### Screening crystals of space group I4/mcm for a given maximum zone-centre phonon frequency without LO shift

Aim: among 11 crystals of space group I4/mcm, find one with a maximum zone-centre phonon frequency without LO shift of 138 cm⁻¹ (tolerance 20 cm⁻¹). Each candidate is calculated in turn with SevenNet-l3i5, using SevenNet. Table of volumes per atom for the candidates, taken from earlier calculations:

```
candidate  volume per atom (Å³)
CaRuO3                    11.80
InTlS2                    27.09
Th2In                     30.78
InTlTe2                   34.77
Al5Ru                     16.79
AlInO3                    10.14
GePb3O5                   15.94
InTlSe2                   29.92
Th2Tl                     31.34
Al5Ni                     15.65
LaLuO3                    14.62
```

Guide for the search: among crystals of space group I4/mcm, the volume per atom and the maximum zone-centre phonon frequency without LO shift have mostly moved in opposite directions in earlier results, a larger volume per atom going with a lower maximum zone-centre phonon frequency without LO shift.

The first crystal calculated is Al5Ru, giving 398 cm⁻¹. The value is too high, so the next pick has a larger volume per atom. InTlS2, with 27.09 Å³, gives 304 cm⁻¹. That is above the target. Moved to a larger volume per atom with Th2Tl, at 31.34 Å³. Result: 136 cm⁻¹. This is the crystal sought (target 138 cm⁻¹). Search stopped after three runs.